Which pressure gives MoC (P6_3/mmc) a maximum zone-centre phonon frequency without LO shift of 743.36 cm⁻¹, within 2.00 cm⁻¹? Each run is a PET-OMat-S calculation in UPET 0.3.1. The available settings are 0, 4, 8 and 12 GPa, and no runs can be made at other values.

Initial setting 0 GPa gives 708.12 cm⁻¹. The first run used a setting at one end of the available range, and its value came out too low. Only settings on one side remain, so the next run uses 4 GPa. It gives 721.05 cm⁻¹. The last two points put the target near 10.9 GPa on a straight line. Run at 12 GPa, the nearest available, gives 743.48 cm⁻¹. That is near enough to 743.36 cm⁻¹, so the search ends after three runs.